## Finding the thickness of a film with (110) faces at which ZrOs (CsCl type) reaches a target density of states near the Fermi level

This search targets a density of states near the Fermi level of 0.95 states/eV per atom (within 0.02 states/eV per atom) for ZrOs (CsCl type) by varying the thickness of a film with (110) faces. All runs use PBE in VASP. I could only run calculations at 7, 9.3, 11.6 and 13.9 Å, so the answer is restricted to these settings.

A first calculation at 13.9 Å results in 0.61 states/eV per atom.

I began at an extreme of the setting range and obtained a value below the target. That left settings on one side only, and I continued with 11.6 Å, which yielded 0.69 states/eV per atom.

I continue in the same direction to 9.3 Å, as the previous step was too short. It gives 0.78 states/eV per atom.

Moving on in the same direction to 7 Å, since the last step fell short, I find 0.95 states/eV per atom.

This matches the target of 0.95 states/eV per atom within the tolerance, so I stopped the search after four runs.